A density of states near the Fermi level of 1.675 states/eV per atom, within 0.020 states/eV per atom, was sought for YScSb (P4/nmm) by varying the thickness of a film with (100) faces. All runs were performed with PBEsol in SIESTA. Relaxation of the crystal structures had been carried out with r2SCAN before these calculations. Results can be obtained at 4.3, 6.4, 8.6 and 10.7 Å, and at no other settings.

The calculation at 10.7 Å, the first of the series, gave 1.173 states/eV per atom. With the first run placed at the end of the range and its value found to be too low, the settings on one side were excluded. The calculation at 8.6 Å followed and gave 1.202 states/eV per atom. Continuing in the same direction, a run was made at 6.4 Å, which yielded 1.408 states/eV per atom. The change was in the correct direction but insufficient. A run at 4.3 Å, further along, gave 1.661 states/eV per atom. With this, the target was reached to within the tolerance after four runs in total.